The task is to find, among 12 tantalum-doped crystals, a crystal whose substitution energy is -1.042 eV, allowing a deviation of 0.090 eV. We calculate the candidates one after another with PET-OMat-S in UPET 0.3.1. We start from earlier calculations, which provide the change in volume per atom of each candidate. The following table summarizes them.

```
candidate	crystal structure	defect	change in volume (%)
HfTi3Si4	Pm	Ta-doped, cell of 32 atoms	-0.880
ZrMo2	cubic Laves	Ta-doped, cell of 24 atoms	-0.896
ZrV2	cubic Laves	Ta-doped, cell of 24 atoms	1.591
ThCr2Si2	I4/mmm	Ta-doped, cell of 25 atoms	-3.701
BaHfAl4	F-43m	Ta-doped, cell of 24 atoms	-1.055
TiAl2	I4_1/amd	Ta-doped, cell of 24 atoms	0.151
Hf5VC2N4	Cm	Ta-doped, cell of 36 atoms	-0.122
Ni	fcc	Ta-doped, cell of 27 atoms	2.255
W2MoSi6	C222	Ta-doped, cell of 36 atoms	0.613
Hf4BiAsP2	P-6m2	Ta-doped, cell of 32 atoms	-0.564
Hf4C3N	Pm-3m	Ta-doped, cell of 32 atoms	-0.741
NbN	WC type	Ta-doped, cell of 36 atoms	-0.077
```

Earlier results for tantalum-doped crystals show that those with a larger change in volume per atom mostly have a lower substitution energy. We use this trend to guide our choice. To begin with, we calculate Ta-doped ZrV2 and find a substitution energy of 0.048 eV. This is too high, so we next choose a crystal with a larger change in volume per atom: Ta-doped Ni, whose change in volume per atom is 2.255 %. It gives -1.094 eV. With this result we have found the crystal we were looking for, and no further candidates need to be examined.